# What biaxial strain in the (001) plane brings V2AlGaSe8 (C2) to the wanted density

At which biaxial strain in the (001) plane does the density of V2AlGaSe8 (C2) reach 4.47 g/cm³, within 0.01 g/cm³? Calculations with PBEsol in the unnamed plane-wave code answer this. Runs are possible at -1.5, -0.75, 0, +0.75 and +1.5 % and at no other setting.

The search begins with a run at +0.75 %, which gives 4.52 g/cm³. It is known that stretching a crystal usually lowers its density. Since the value so far is too high, this points the search toward +1.5 %, and that setting gives 4.48 g/cm³. At +1.5 %, the value is 4.48 g/cm³, which meets the target of 4.47 g/cm³. The search took two runs.